# Band gap among crystals of space group Fm-3m

Using mBJ in VASP, the band gap of 8 crystals of space group Fm-3m is calculated one candidate at a time until one lies within 0.200 eV of 5.730 eV. All calculations start from structures relaxed with r2SCAN. The mean atomic mass of each candidate is already known and is listed below.

```
candidate   mean atomic mass (u)
Ba2NiWO6                   61.32
Sr2VInO6                   43.70
Rb2AgBiCl6                 70.05
Ba2ScNbO6                  50.85
Cs2TeCl6                   67.35
Rb2KInF6                   43.88
K2SiF6                     24.47
WPb3O6                     90.14
```

For crystals of space group Fm-3m, earlier results indicate that the band gap is mostly smaller where the mean atomic mass is higher. The choice of candidates follows this.

The search begins with Rb2KInF6. Its band gap is 8.742 eV. The value is too high, so we turn to Ba2NiWO6, whose mean atomic mass is higher at 61.32 u. Its result is 3.464 eV. A straight line through the last two results puts the target at a mean atomic mass of about 53.83 u. Of the remaining candidates, Ba2ScNbO6 comes nearest (50.85 u) and gives 3.634 eV. The search produced no match. Its rule and the results obtained narrow the required mean atomic mass to between 43.88 u and 50.85 u, and no candidate still untested lies in that range. Of the crystals computed, Ba2ScNbO6 gave the closest value, 3.634 eV.